We search 14 crystals that contain aluminium for a formation energy of -1.09 eV/atom, within 0.10 eV/atom. Each candidate is calculated in turn with PBE in the unnamed code.

For each candidate, the mean nearest-neighbour distance is known from earlier work. The table collects these results.

```
candidate     structure  mean nearest-neighbour distance (Å)
MgHfAl2O6        P4/mmm                                1.966
AlGa7Sb6N2          R3m                                2.419
Al2AsP             R-3m                                2.568
Sc2Al3BN6          P3m1                                1.860
Al5Cu3Ru2        P4/mmm                                2.568
ScAl3Ga2N6         P3m1                                1.934
AlCo8Mo3            R3m                                2.452
YSc3AlGaN6           C2                                2.116
Al2In2BiSbP2         Pc                                2.581
Al2O3              C2/m                                1.803
Al4SbAsP2            Pm                                2.437
Al4SbAs2P          Amm2                                2.463
ScAl2GaO6        P2_1/c                                1.849
AlWN2                Cm                                2.050
```

Among crystals that contain aluminium, earlier results link a larger mean nearest-neighbour distance to a higher formation energy in most cases. This guides the search.

For Al2In2BiSbP2, the first candidate, the formation energy is -0.10 eV/atom. The value exceeds the target. A smaller mean nearest-neighbour distance is called for. AlGa7Sb6N2 has 2.419 Å and gives 0.09 eV/atom. The calculation for AlGa7Sb6N2 moved away from the target. So the rule based on the mean nearest-neighbour distance does not always hold. The search proceeds. Since the result is too high, AlWN2 comes next. Its mean nearest-neighbour distance of 2.050 Å is smaller. The calculation gives -0.47 eV/atom. Too high. The next candidate should have a smaller mean nearest-neighbour distance. Sc2Al3BN6, at 1.860 Å, gives -1.14 eV/atom. The crystal matches the target within the tolerance. The search ends.